Choice of the biaxial strain in the (001) plane for a prescribed mean nearest-neighbour distance of Hf3TiS8 (P2/m)

At which biaxial strain in the (001) plane does Hf3TiS8 (P2/m) attain a mean nearest-neighbour distance of 2.504 Å (tolerance 0.001 Å)? This is addressed with PBE+D3(BJ) calculations performed in VASP. Calculations are available only at the following settings: -0.75, 0, +0.75 and +1.5 %.

At 0 %, the initial calculation yields 2.492 Å. The result so far is too low. Given that stretching a crystal usually moves its atoms apart, +0.75 % is chosen next and yields 2.498 Å. A straight line through the last two runs reaches the target at about +1.50 %. The nearest available setting, +1.5 %, gives 2.504 Å. With this result inside the tolerance, the search concludes after three runs.